This section searches for the pressure that gives Zr3Hf2O10 (R-3m) a lattice parameter a of 3.5680 Å, with a tolerance of 0.0010 Å. All runs use PET-MAD-S 1.6+D3(BJ), as implemented in UPET. Calculations are available only at 0, 2, 4 and 6 GPa.

The first run, at 0 GPa, gives 3.5766 Å. The value so far is too high. Since pressure usually shortens the lattice parameters, the next setting is 4 GPa, which gives 3.5589 Å. The last two runs, joined by a straight line, point to about 1.9 GPa. At 2 GPa, the nearest available setting, the result is 3.5676 Å. With this result inside the tolerance, the search is complete after three runs.

Below, the runs described in this section are listed in the order of execution.

| pressure (GPa) | a (Å) |
|---|---|
| 0 | 3.5766 |
| 4 | 3.5589 |
| 2 | 3.5676 |